At what strain along [100] under uniaxial stress is the volume per atom of CoCuH4O4 (P-1) equal to 8.268 Å³, within 0.004 Å³? We answer with rVV10 runs in the unnamed code. Runs are possible only at -1.6, -0.8, 0, +0.8 and +1.6 %.

We begin at 0 % and obtain 8.289 Å³.

The value is too high. We know that stretching a crystal usually gives it more volume, so -1.6 % is the setting to try, and it yields 8.248 Å³.

The last two runs, joined by a straight line, meet the target at about -0.82 %. At -0.8 %, the nearest setting, the result is 8.269 Å³.

This lies within the tolerance, so the search ends after three runs.